## Strain along [110] under uniaxial stress that gives ZnCu2SiTe4 (I-42m) the wanted mean nearest-neighbour distance

Calculations with HSE06 in VASP 6.6.1 are used to find a suitable strain along [110] under uniaxial stress for ZnCu2SiTe4 (I-42m). The target is a mean nearest-neighbour distance of 2.571 Å. The tolerance is 0.001 Å. The available settings are limited to -3, -1.5, 0, +1.5 and +3 %.

A first calculation is made at -1.5 %. It returns 2.560 Å. The current value is too low. It is known that stretching a crystal usually moves its atoms apart. The search therefore moves to 0 %, which gives 2.568 Å.

More change in the same direction is needed. The next run uses +1.5 %. It yields 2.571 Å. The result matches the target of 2.571 Å within the tolerance. No further runs are needed.

The table that follows gives all runs in the sequence in which they were carried out.

| strain (%) | mean nearest-neighbour distance (Å) |
|---|---|
| -1.5 | 2.560 |
| 0 | 2.568 |
| 1.5 | 2.571 |